Which of the crystals that contain beryllium meets the minimum direct gap requirement

The goal is a minimum direct gap of 6.701 eV, within 0.300 eV, and the candidates are 8 crystals that contain beryllium. Calculations with G0W0@PBEsol in VASP 6.6.1 are done for one candidate at a time. The calculations were performed on crystal structures previously relaxed with PBE.

The table below lists the mean atomic mass of each candidate, which is already known.

| candidate | structure | mean atomic mass (u) |
|---|---|---|
| BeTe | wurtzite | 68 |
| BeTe | zinc blende | 68 |
| BeO | wurtzite | 13 |
| BeS | wurtzite | 21 |
| BeSe | wurtzite | 44 |
| NaBeAs | half-Heusler | 36 |
| NaBeAs | P6_3/mmc | 36 |
| BeF2 | P3_121 | 16 |

The selection is guided by a trend seen in earlier results for crystals that contain beryllium: a higher mean atomic mass mostly comes with a smaller minimum direct gap.

The search begins with NaBeAs (half-Heusler). Its minimum direct gap is 2.597 eV.

Since the value is too low, the next choice is BeO, with a lower mean atomic mass of 13 u. The result is 10.139 eV.

A linear estimate puts the target at a mean atomic mass of about 23 u. Of the remaining crystals, BeS comes closest with 21 u, and its calculation gives 6.575 eV.

This crystal meets the requirement, and the search ends here.